Target: a minimum direct gap of 0.707 eV, within 0.100 eV. Candidates: 8 crystals that contain chlorine. Method: LDA in CP2K, one candidate at a time. Structure relaxation was done with PBE+D3(BJ) prior to the calculations listed here. The mean atomic mass is already known for each candidate:

| candidate | structure | mean atomic mass (u) |
|---|---|---|
| SbPN2Cl4 | Cm | 40.32 |
| MgZnCl4 | C2/m | 38.58 |
| YCl3 | C2/m | 48.81 |
| Zr2Cd2P3Cl3 | C2/m | 60.65 |
| BiPN2Cl4 | Cm | 51.22 |
| CuTe2Cl | P2_1/c | 88.55 |
| YInTe2Cl2 | Pc | 88.30 |
| AsPN2Cl4 | Cm | 34.46 |

For crystals that contain chlorine, earlier results link the two properties. Those with a higher mean atomic mass mostly have a smaller minimum direct gap. The next candidate is chosen on this basis.

First candidate: YCl3. Result: 4.355 eV. Too high. We pick a candidate with a higher mean atomic mass, CuTe2Cl (88.55 u). The result is 0.625 eV. This is the one that was looked for. The search stops after two runs.